This section seeks, among 15 crystals of four elements, a crystal whose volume per atom equals 12.481 Å³ to within 0.700 Å³, with each candidate calculated in turn using PBE as implemented in VASP 6.6.1.

The search can draw on the mean atomic mass, known for every candidate and set out in the table below.

```
candidate	structure	mean atomic mass (u)
Hf8Ti2FeGe7	P-31m	115.99
AlGaInSb3	Imm2	96.13
Ni3PdSiGe	Pmma	63.87
TaNbV2Ni2	Amm2	82.19
PdPt3SiGe	Pmma	132.06
BaCaZn2Ge2	P-6m2	75.57
Sm2Sc2Ni7Si2	Pbam	65.97
KCrSeS	R3m	50.53
BaCo2As2O8	R-3	41.00
AlIn3Sb3N	Pmm2	93.84
EuCd2SbAs	P3m1	114.69
Ta3Nb3As2P4	Cm	91.28
Si4GePbN8	Pm	36.02
Dy4CoRh6Si6	Im-3m	87.94
ZnCdTeSe	Pmm2	96.09
```

Previous results for crystals of four elements suggest a common trend: where the mean atomic mass is higher, the volume per atom is mostly larger as well, and the search draws on this. The first crystal calculated is EuCd2SbAs, which gives 27.887 Å³. The result lies above the target, so the next candidate should have a lower mean atomic mass. This is KCrSeS, whose mean atomic mass is 50.53 u, and it yields 22.230 Å³. Since this is too high, a crystal with a lower mean atomic mass is taken next: Si4GePbN8, with a mean atomic mass of 36.02 u, which gives 12.088 Å³. With this result, the crystal in question is identified as the one that was sought, after three runs in total.